Matching a wanted band gap among crystals that contain nitrogen

Can one of 9 crystals that contain nitrogen reach a band gap of 3.261 eV? A match within 0.060 eV counts. We test candidates one after another with mBJ, run in VASP. These calculations start from structures that were already relaxed with PBEsol.

Here are the candidates with their mean atomic mass, which is already known.

```
candidate	mean atomic mass (u)
Ge3N4 (I-43d)	39.13
Mg2Ge2N3Cl3 (R3)	34.22
Y3Al3In2N8 (Cm)	43.09
YSc4AlN6 (Pm)	31.65
YScAl2N4 (Pm)	30.48
Si2GeSn3N8 (Imm2)	42.64
ScInN2 (R-3m)	46.95
AlGa3In2N6 (P3m1)	45.82
Al2BN3 (Immm)	17.80
```

Among crystals that contain nitrogen, a higher mean atomic mass mostly goes with a smaller band gap, according to earlier results. The search uses this to pick the next candidate.

We start with Mg2Ge2N3Cl3. The result is 2.986 eV. To bring the value up, we need a lower mean atomic mass. YSc4AlN6 has 31.65 u and gives 1.123 eV. The result for YSc4AlN6 moved away from the target, against the rule of thumb. So the mean atomic mass is not all that counts. The search goes on. To bring the value up, we need a lower mean atomic mass. Al2BN3 has 17.80 u and gives 3.260 eV. This crystal is the one that was sought, and the search stops.